Among 11 crystals of space group R-3, the target is a shear modulus of 52 GPa to within 3 GPa. Calculations use PET-MAD-S 1.6 in UPET 0.3.1 and treat one candidate at a time. Earlier calculations give the mean nearest-neighbour distance of each candidate, listed below.

| candidate | mean nearest-neighbour distance (Å) |
|---|---|
| Si | 2.3546 |
| CuAuSn2 | 2.6327 |
| CuAg5Sn6 | 2.7279 |
| Li6MoO6 | 1.9124 |
| LiBiCl6 | 2.5168 |
| LiBiF6 | 2.0118 |
| ZnSiO3 | 1.8101 |
| Li2SbPO6 | 1.7796 |
| CaPdBr6 | 2.5489 |
| Al6Ag | 2.8181 |
| Pt2Bi3Sb | 2.7656 |

Earlier results show a trend for crystals of space group R-3. Those whose mean nearest-neighbour distance is larger mostly have a lower shear modulus, and this guides the selection. Candidate 1, LiBiCl6, yields 10 GPa. Since the value is below the target, the next candidate has a smaller mean nearest-neighbour distance: LiBiF6 at 2.0118 Å, giving 21 GPa. That is too low, so a crystal with a smaller mean nearest-neighbour distance comes next: Li2SbPO6, with a mean nearest-neighbour distance of 1.7796 Å. It gives 131 GPa. Joining the last two results by a straight line gives a mean nearest-neighbour distance of roughly 1.9464 Å. Among those left, Li6MoO6 is nearest at 1.9124 Å. It yields 51 GPa. With this result the crystal in question is found, after four runs.